The aim is to find, among 9 crystals of space group I-4, a crystal whose band gap is 0.7 eV within 0.1 eV. We calculate one candidate after another, using r2SCAN in the unnamed code.

The following table summarises what earlier calculations tell us about the volume per atom of each candidate.

| candidate | volume per atom (Å³) |
|---|---|
| AgSiBO4 | 11.2 |
| Al2GaInN4 | 11.8 |
| Zn2GaPN4 | 10.6 |
| NbPS4 | 25.8 |
| MgZnGaAgS4 | 21.3 |
| ZrHfTi2O8 | 10.7 |
| ZrSnS4 | 29.8 |
| BeAu2SnS4 | 20.8 |
| GaInCdSe4 | 27.5 |

Earlier results for crystals of space group I-4 show that those with a larger volume per atom mostly have a smaller band gap, and we use this to guide the choice.

1. The first candidate is AgSiBO4, and its band gap comes out as 3.1 eV.
2. The result is above the target, so we pick a crystal with a larger volume per atom. NbPS4, at 25.8 Å³, gives 0.0 eV.
3. Drawing a straight line through the last two points, we expect the target at a volume per atom of roughly 22.5 Å³. MgZnGaAgS4, with 21.3 Å³, is nearest among those left. Its result is 2.4 eV.

After three runs, the search stops without finding the crystal. The rule behind the search places its volume per atom between 21.3 Å³ and 25.8 Å³, and no candidate left untried has a value there. The nearest we came was NbPS4, with 0.0 eV.